The task is to find, among 14 crystals of space group Pm, one with a maximum zone-centre phonon frequency without LO shift of 290.27 cm⁻¹, within 20.00 cm⁻¹. Candidates are calculated one by one with PET-OMat-S+D3(BJ) in UPET. The table lists the bulk modulus of each candidate from earlier calculations.

| candidate | bulk modulus (GPa) |
|---|---|
| Zn3HgSeS3 | 65.6 |
| YAlGa2N4 | 152.2 |
| SiSnSe2S2 | 36.5 |
| WMoTe2Se2 | 50.1 |
| Ga2B2Sb2AsP | 80.0 |
| Mn2Cd4Te3Se3 | 44.4 |
| Zn3HgSe4 | 57.9 |
| TaNbAs2O10 | 116.9 |
| As3PSe6 | 31.4 |
| Zn4TeSe2S | 61.3 |
| Zn4Te2SeS | 53.6 |
| Sb4Te3Se3 | 27.4 |
| Cd4TeSe2S | 48.7 |
| GaIn5P6 | 66.6 |

Among crystals of space group Pm, those with a higher bulk modulus mostly have a higher maximum zone-centre phonon frequency without LO shift. We use this trend to choose the next candidate.

The search begins with Cd4TeSe2S. The result is 263.18 cm⁻¹. The value falls short. A higher bulk modulus should help, so Zn4Te2SeS (53.6 GPa) is next. It gives 292.63 cm⁻¹. Its result lies within the tolerance of the target value, 290.27 cm⁻¹. This crystal is the one sought.